Screening crystals that contain tellurium for a target effective hole mass

We seek a crystal with an effective hole mass of 0.512 mₑ, within 0.070 mₑ, among 12 crystals that contain tellurium. Each candidate is calculated in turn with PBEsol, using VASP. For each candidate, earlier calculations provide the minimum direct gap. They are summarised below.

```
candidate,minimum direct gap (eV)
Mg5Te4Se (R3m),1.92
Na2Te (antifluorite),2.03
Zn6TeS5 (P31m),1.71
La2TeO6 (R-3),4.08
MgCd2HgTe4 (Pm),0.61
CaYScTe2Se2 (P2/m),0.50
Cd6Te5Se (Cm),0.53
Te8O (C2),0.62
Mg3Cd4Te6Se (Cm),1.20
Ca2AlAgTe4 (I-42m),1.73
Zn6WTeN8 (Pm),1.34
Zn3Be2TeS4 (R3m),1.38
```

Earlier results for crystals that contain tellurium show that a larger minimum direct gap mostly goes with a larger effective hole mass. This trend guides the choice of candidates.

For the first candidate, MgCd2HgTe4, the effective hole mass is 0.161 mₑ. The result is below the target. Moving to a larger minimum direct gap leads to Mg3Cd4Te6Se, whose minimum direct gap is 1.20 eV. The calculation gives 0.273 mₑ. Too low a value calls for a larger minimum direct gap. The candidate Zn6TeS5, with 1.71 eV, is calculated next and gives 0.387 mₑ. A linear estimate from the last two results places the target near a minimum direct gap of 2.27 eV. The closest remaining candidate is Na2Te, at 2.03 eV. Its result is 0.616 mₑ. The last two results define a straight line that meets the target at a minimum direct gap near 1.88 eV. The candidate Mg5Te4Se, with 1.92 eV, comes closest. The calculation gives 0.463 mₑ. With this result the sought crystal is found. The search is complete.